For Zn2GeSnO6 (R3), the lattice parameter c depends on the pressure. Using rigid-ion Morse in LAMMPS, we search for the pressure that gives 13.419 Å, within 0.020 Å. Consider only 0, 4, 8, 12 and 16 GPa, since runs at any other setting are not possible here.

We begin at 0 GPa and obtain 13.881 Å.

The current result is too high. It is known that pressure usually shortens the lattice parameters. The search therefore moves to 8 GPa, which gives 13.615 Å.

The value moved toward the target but did not reach it, so we continue to 12 GPa. The result is 13.507 Å.

The line through the two most recent results meets the target at roughly 15.3 GPa. Rounded to an available setting, this is 16 GPa, giving 13.410 Å.

This lies within the tolerance, and the search ends.